We searched for the biaxial strain in the (001) plane that brings the volume per atom of SiS2 (Ibam) to 24.6 Å³ within 0.1 Å³, using PBE+D3(BJ) in CP2K. Runs are available only at 0, +0.8, +1.6 and +2.4 %.

A first calculation at 0 % yields 23.5 Å³.

+0.8 % is run next, because the value is too low and stretching a crystal usually gives it more volume. It gives 23.8 Å³.

A linear estimate from the last two runs puts the target at about +2.93 %, so we run the closest setting, +2.4 %, and get 24.6 Å³.

The target, 24.6 Å³, is met within tolerance, and the search ends.